Among 11 crystals that contain cadmium, one is sought whose effective electron mass equals 0.159 mₑ to within 0.010 mₑ. Candidates are calculated in turn with PBEsol, using FLEUR. Listed below is the minimum direct gap of each candidate, as found in earlier calculations.

```
candidate         structure  minimum direct gap (eV)
Mg4ZnCdO6              P2/m                     2.54
CsKCdSe2              P-4m2                     1.18
Mg4CdSnO6             P-3m1                     1.21
CdS                wurtzite                     1.08
MgAl4CdO8             F-43m                     3.55
ZnIn4CdO8             F-43m                     1.11
RbCdF3     cubic perovskite                     4.60
SrCdF4               P4/mmm                     4.18
CdZnS2                P-4m2                     1.38
Zn4CdS5                 R3m                     1.55
ZnCdSe2               P-4m2                     0.73
```

Earlier results for crystals that contain cadmium show that those with a larger minimum direct gap mostly have a larger effective electron mass. This guides the choice of candidates. The search begins with CdS. Its effective electron mass is calculated to be 0.119 mₑ. This is too low, so a crystal with a larger minimum direct gap is taken next: CdZnS2, whose minimum direct gap is 1.38 eV. It gives 0.141 mₑ. According to a linear estimate, a minimum direct gap of approximately 1.63 eV should meet the target. The nearest of the remaining crystals is Zn4CdS5, whose minimum direct gap is 1.55 eV, and the calculation gives 0.161 mₑ. This crystal is the one sought, and the search concludes after three runs.